### Finding the strain along [11-20] under uniaxial stress that gives Ga2TeSe (P-6m2) a desired uniaxial stress

For Ga2TeSe (P-6m2), the strain along [11-20] under uniaxial stress is sought at which its uniaxial stress comes to 1.4 GPa, within 0.2 GPa, by means of PBE+D3(BJ) calculations performed with VASP. Calculations are available only at -2, -1, +1 and +2 %, so the answer can be given only in terms of these settings.

The first setting tried is −2 %, which gives −1.6 GPa. It is established that more stretching needs more tensile stress. As the value found up to this point is too low, the search continued at +1 %, where the calculation gave 0.7 GPa. A linear estimate based on the last two runs puts the target near +1.9 %. Since the closest setting available is +2 %, the run is made there, with a result of 1.4 GPa. Since this agrees with the target of 1.4 GPa within the tolerance, no further runs are needed.